Which biaxial strain in the (001) plane gives In4AsP3 (Cm) a minimum direct gap of 0.80 eV? We accept any result within 0.01 eV. To find out, we run HSE06@PBE calculations in GPAW 26.7.0. Keep in mind how the structures were prepared. They were relaxed earlier with r2SCAN. Only the following settings can be chosen for a run: 0, +0.5, +1 and +1.5 %.

At 0 %, the first calculation yields 1.02 eV. The first run sat at one end of the range of settings, and its result came out too high. That leaves settings on one side only. The next run, at +0.5 %, gives 0.96 eV. The last two runs define a straight line. That line hits the target near +1.83 %. We run at +1.5 %, the nearest setting, and obtain 0.80 eV. This is within the tolerance. So the search stops here.

The table below lists every run described above, in the order in which it was made.

```
strain (%)	minimum direct gap (eV)
0	1.02
0.5	0.96
1.5	0.80
```